Using PET-OMAD-S+D3(BJ) in UPET, we calculated the maximum zone-centre phonon frequency without LO shift for one candidate at a time in order to find which of 13 crystals of three elements reaches 178.3 cm⁻¹ within 30.0 cm⁻¹. The candidates and their known mean atomic masses are listed in the table below.

| candidate | mean atomic mass (u) |
|---|---|
| Cd2TeSe (R3m) | 108 |
| ScGaAs2 (P3m1) | 66 |
| Ga3AlN4 (R3m) | 37 |
| LaYO3 (P3m1) | 55 |
| WSnO5 (Pm) | 55 |
| Al2AsP (P-4m2) | 40 |
| Ga5SbAs4 (Cm) | 77 |
| BaHfS3 (P4mm) | 82 |
| ZnCdTe2 (P3m1) | 108 |
| GaBN2 (P-4m2) | 27 |
| MgGeN2 (I-42d) | 31 |
| ZnGeAs2 (I-42d) | 72 |
| Ga3In2P5 (R3m) | 59 |

Earlier data for crystals of three elements suggest that the mean atomic mass and the maximum zone-centre phonon frequency without LO shift vary in opposite directions: where the mean atomic mass is higher, the maximum zone-centre phonon frequency without LO shift is mostly lower. The choice of candidates followed this pattern. The initial candidate was Al2AsP, whose maximum zone-centre phonon frequency without LO shift came out at 424.2 cm⁻¹. To lower the value, a candidate with a higher mean atomic mass was selected. ScGaAs2, with 66 u, gave 308.1 cm⁻¹. The result lies above the target. The next candidate, Ga5SbAs4, has a higher mean atomic mass (77 u) and gave 266.5 cm⁻¹. Since the value was too high, BaHfS3 was calculated next, its mean atomic mass of 82 u being higher. The result was 366.8 cm⁻¹. Against expectation, BaHfS3 took the value further from the target. The mean atomic mass therefore does not determine the outcome on its own, and the search proceeded. With the result above the target, the search moved to Cd2TeSe, whose mean atomic mass is higher at 108 u, and obtained 184.6 cm⁻¹. This crystal thus satisfies the target of 178.3 cm⁻¹ and concludes the search.